## Which of the crystals that contain sulfur reaches the target density

Using rev-vdW-DF2 in Quantum ESPRESSO, we calculate the density of 16 crystals that contain sulfur one by one until one reaches 9.03 g/cm³ within 0.20 g/cm³. We start from the mean atomic mass, which the table gives for each candidate.

```
candidate	structure	mean atomic mass (u)
InBiS2	P3m1	97.0
HfWSeS3	P3m1	89.6
Sc4GeTe6S	P-3m1	87.5
Hg2SeS	Amm2	128.1
ReMoS4	Pmmn	68.4
ZnPbSeS	P-6m2	95.9
Sn2SbS2I3	Cmcm	100.5
GeS	Pnma	52.3
HgPbS2	R3m	118.0
WSn2S6	P-3m1	68.2
MoSnS4	P-6m2	57.1
Mo2TeS3	P-3m1	69.3
W3Se5S	Cm	108.7
PtSnS4	P3m1	73.7
Mo2Sn3S10	C2/m	57.9
GeSb4S4	P-3m1	76.4
```

The search draws on earlier results for crystals that contain sulfur, in which the density is mostly higher where the mean atomic mass is higher.

The search starts with GeSb4S4 and yields 5.08 g/cm³. The result falls short of the target. We therefore pick Hg2SeS, whose mean atomic mass is higher at 128.1 u, and obtain 8.98 g/cm³. That matches the target of 9.03 g/cm³, and the search stops after two runs.